## Searching crystals that contain tin for a given minimum direct gap

Our target is a minimum direct gap of 1.2 eV, within 0.1 eV, among 11 crystals that contain tin. The minimum direct gap is calculated one crystal at a time with WC in GPAW 26.7.0. Here is the formation energy for each candidate, taken from earlier calculations.

\begin{tabular}{lrr}
\hline
candidate & structure & formation energy (eV/atom) \\
\hline
SnSiO4 & Cmmm & -2.1096 \\
CdSnSe2 & P-4m2 & -0.2939 \\
SnO2 & I4\_1/amd & -1.6750 \\
Si5SnC6 & P31m & -0.0615 \\
Sn3N4 & I-43d & 0.2332 \\
SnF3 & Fm-3m & -2.4037 \\
SiSn & P3m1 & 0.1176 \\
SiSn & zinc blende & 0.1376 \\
SiSn6O8 & F-43m & -1.6006 \\
Ba3SnO4 & Amm2 & -2.2867 \\
BaSnTe2 & R-3m & -0.9674 \\
\hline
\end{tabular}

Earlier results for crystals that contain tin show that those with a higher formation energy mostly have a smaller minimum direct gap. We use this to guide the choice. We begin with CdSnSe2, which gives 0.6 eV. Below the target, so we choose BaSnTe2, whose formation energy of −0.9674 eV/atom is lower, and obtain 1.2 eV. That is within the tolerance, so the search is over.